Selection from crystals of space group Fm-3m that contain bromine by density

The search covers 10 crystals of space group Fm-3m that contain bromine, with a target density of 7.0 g/cm³ and a tolerance of 0.1 g/cm³. The density of one candidate at a time is calculated with PBEsol in the unnamed code.

Known values of mean atomic mass for all candidates are given below.

```
candidate   mean atomic mass (u)
Cs2LiLaBr6                  89.1
Cs2GePbBr6                 102.5
Rb2SeBr6                    81.0
Cs2YAgBr6                   94.2
K2SeBr6                     70.7
Tl2OsBr6                   119.8
Cs2SeBr6                    91.6
Cs2ScInBr6                  90.5
Cs2InBiBr6                 106.9
Rb2OsBr6                    93.4
```

The choice of candidates follows a trend seen in earlier results for crystals of space group Fm-3m that contain bromine, where a higher mean atomic mass mostly goes with a higher density.

The first candidate is Cs2ScInBr6, with a calculated density of 4.1 g/cm³. Since the value falls short of the target, a crystal with a higher mean atomic mass is chosen next. This is Tl2OsBr6, at 119.8 u, which gives 7.0 g/cm³. The result agrees with the target of 7.0 g/cm³ within the tolerance. The search ends with this crystal.